The question addressed was at which pressure the volume per atom of SnC (zinc blende) attains 15.2 Å³, within 0.1 Å³. It was answered by PBE calculations performed with VASP. For this search, computations are limited to the settings 0, 4, 8 and 12 GPa.

The search was started at 0 GPa. The result was 16.5 Å³.

A value that is too high has been obtained up to this point. Since pressure lowers the volume per atom, the setting 4 GPa is selected next, and the result is 16.0 Å³.

A straight line through the last two runs reaches the target at about 10.4 GPa. The nearest available setting, 12 GPa, was used next and gave 15.2 Å³.

The target of 15.2 Å³ is thus met within the tolerance, and the search is ended after three runs.

A record of the runs, in the order in which they were made, is given below.

```
pressure (GPa)  volume per atom (Å³)
0                               16.5
4                               16.0
12                              15.2
```